For GeO2 (rutile), I'm looking for the share of Ge replaced by Hf that gives a band gap of 1.90 eV ± 0.10 eV, using PBEsol in VASP. For this check, the available settings are 0, 25, 50, 75 and 100 %, so the answer has to come from one of those.

Run 1 at 75 % comes out at 2.24 eV. The value is above the target, but one run says nothing about the slope. A second run at 25 % gives 1.61 eV.

A straight line through the last two runs reaches the target at about 48 %. The nearest available setting is 50 %, which gives 1.96 eV. That is within the tolerance, so the search stops here.

All runs described above are collected in the table below, in run order.

| share replaced (%) | band gap (eV) |
|---|---|
| 75 | 2.24 |
| 25 | 1.61 |
| 50 | 1.96 |